Among 11 crystals that contain cadmium, the one with a minimum direct gap of 3.35 eV is to be found, to within 0.06 eV. The candidates are calculated one at a time in SIESTA with LDA. The crystal structures used here had been relaxed beforehand with a different method, r2SCAN.

Before the search is started, the mean atomic mass is known for every candidate, as shown below.

```
candidate             mean atomic mass (u)
Zn2CdHg3Se3S3 (P31m)                 98.17
CdPbTeSe (R3m)                      131.55
Cd2SeS (Cm)                          83.96
Cd2SeS (P3m1)                        83.96
ZnAl4CdO8 (F-43m)                    29.55
CdO2 (Pa-3)                          48.14
Zn2Cd4Te5Se (Pmm2)                  108.11
ZnGa4CdO8 (F-43m)                    41.76
ZnIn4CdO8 (F-43m)                    54.65
MgZnCd3Te5 (R3m)                    106.49
Mg2Zn2CdTe5 (Imm2)                   92.98
```

From earlier results it is known that, for crystals that contain cadmium, the minimum direct gap is mostly smaller when the mean atomic mass is higher. This rule, which is limited to crystals that contain cadmium, is followed here.

The first candidate is MgZnCd3Te5, for which a minimum direct gap of 0.76 eV is obtained. This result is too low, so a crystal with a lower mean atomic mass is chosen next: ZnAl4CdO8, whose mean atomic mass is 29.55 u. It gives 3.32 eV. The target, 3.35 eV, is met within the tolerance, so the search ends with this crystal after two runs.